This search covers 10 crystals of space group P3m1. The target is an elastic constant C13 of 33.72 GPa, within 4.00 GPa, calculated with PET-OMat-S in UPET 0.3.1 for one candidate at a time. The volume per atom of every candidate is known from previous calculations and is tabulated as follows.

| candidate | volume per atom (Å³) |
|---|---|
| Hg8Te3SeS4 | 31.134 |
| MgCdHgS3 | 25.361 |
| Mg3HgSeS3 | 24.968 |
| In3Co3Ni2Pd4 | 14.853 |
| Ni5Pd3Si2Ge2 | 13.060 |
| TiCo8W3 | 12.061 |
| Ta2Nb3MoC6 | 11.201 |
| VGeSnC | 18.613 |
| Cu3AgPt2 | 14.183 |
| MnNiPt | 13.624 |

The choice is guided by earlier results for crystals of space group P3m1: in these, a larger volume per atom mostly accompanies a lower elastic constant C13.

Starting with VGeSnC, the result is 82.77 GPa. Since the result is too high, Mg3HgSeS3 is chosen next for its larger volume per atom of 24.968 Å³. The result is 35.51 GPa. This lies within the tolerance of the target, and the crystal is the one looked for. The search ends after two runs.